The question was at which share of Br replaced by Cl the mean nearest-neighbour distance of CsPbBr3 (cubic perovskite) came to 2.99 Å, within 0.01 Å. This was answered by LDA calculations in the unnamed plane-wave code. Runs were possible only at 0, 33.3, 66.7 and 100 %.

The first run, at 0 %, gave 3.13 Å. The first run had used a setting at one end of the range, and its result was too high. Only settings on one side were left, so 66.7 % came next. It gave 3.02 Å. A linear estimate placed the target at about 85 %. The run was made at 100 % instead, as the nearest possible setting, and gave 2.99 Å. That met the target within the tolerance. The search was closed after three runs.